The aim is to find the pressure at which TaAlRu2 (Heusler) has a maximum zone-centre phonon frequency without LO shift of 317.53 cm⁻¹ within 2.00 cm⁻¹, using PBE calculations in VASP. Runs are available only at 0, 5, 10 and 15 GPa.

At 0 GPa, the starting point, the result is 294.31 cm⁻¹. The first result, obtained at the outermost setting, is under the target. All remaining settings therefore lie in one direction, and the next run, with 5 GPa, gives 305.69 cm⁻¹.

The last two results, joined by a straight line, point to about 10.2 GPa. We run the nearest available setting, 10 GPa, and obtain 316.22 cm⁻¹. This meets the target of 317.53 cm⁻¹ within the allowed deviation. No further runs are needed.